Among 14 crystals that contain gallium, we look for a bulk modulus of 216.08 GPa, to within 6.00 GPa, running LDA in VASP 6.6.1 for one candidate after another. The formation energy of each candidate is known from earlier calculations, as listed below.

\begin{tabular}{lr}
\hline
candidate & formation energy (eV/atom) \\
\hline
Ga3SbP2 (P3m1) & -0.2413 \\
GaAs (zinc blende) & -0.3191 \\
AlGa4As3P2 (R3m) & -0.3782 \\
Sc3Ga2N5 (C2/m) & -1.4770 \\
YScGa2N4 (P2/m) & -1.1945 \\
AlGaIn2SbAs3 (Pm) & -0.2139 \\
Ga4Sb2AsP (I-4) & -0.2225 \\
GaInCu2O4 (P2/m) & -1.4889 \\
AlGa2Sb3 (P3m1) & -0.1229 \\
GaP (zinc blende) & -0.4161 \\
AlGaSbP (P3m1) & -0.2637 \\
GaInN2 (P3m1) & -0.4254 \\
Al3Ga3As5P (P3m1) & -0.4085 \\
Al2GaSbP2 (P3m1) & -0.3042 \\
\hline
\end{tabular}

Among crystals that contain gallium, earlier results show that a higher formation energy mostly goes with a lower bulk modulus, and the choice follows this.

1. The first candidate is GaAs, and its bulk modulus comes out as 74.91 GPa.
2. With the value too low, Sc3Ga2N5 is tried next for its lower formation energy of -1.4770 eV/atom. Result: 226.48 GPa.
3. That is too high, so a crystal with a higher formation energy is next: YScGa2N4, whose formation energy is -1.1945 eV/atom. It gives 215.29 GPa.

This is the crystal that was looked for. It meets 216.08 GPa, and the search needed three runs.